A search through films with (100) faces for a wanted value of ionisation energy

Calculations with PBEsol in GPAW, one candidate at a time, are used to find which of 10 films with (100) faces has an ionisation energy of 5.40 eV, within 0.08 eV.

Before the search, we gather the mean nearest-neighbour distance of each candidate from earlier calculations into a table.

```
candidate         crystal structure    film  mean nearest-neighbour distance (Å)
AlInO3(100)                    C2/m  12.6 Å                                 1.85
BaIF(100)                    P4/nmm  13.8 Å                                 2.90
Al2GaAs3(100)                 I-4m2  10.1 Å                                 2.45
Cd2SeS(100)                  Pmn2_1   8.4 Å                                 2.50
Zn2HgSeS2(100)                 Imm2   5.9 Å                                 2.33
Nb2SeCO2(100)                  P2_1  10.9 Å                                 2.02
SnPb2Se3(100)                I4/mmm   4.3 Å                                 2.81
AlGa2As3(100)                  Imm2   4.0 Å                                 2.41
Sc2GeTe2Se2(100)               Imm2   8.4 Å                                 2.66
TiSiO4(100)                    Cmmm  15.6 Å                                 1.80
```

For films with (100) faces, earlier results suggest that the ionisation energy tends to be lower when the mean nearest-neighbour distance is larger. We let this guide the search.

The first candidate is Nb2SeCO2(100), and its ionisation energy comes out as 6.45 eV. This is too high, so we turn to a crystal with a larger mean nearest-neighbour distance: Al2GaAs3(100), with 2.45 Å. It gives 5.22 eV. The linear estimate from the last two results is a mean nearest-neighbour distance of about 2.39 Å. We take AlGa2As3(100), whose mean nearest-neighbour distance of 2.41 Å is nearest, and obtain 5.39 eV. That matches the target of 5.40 eV, and the search is complete.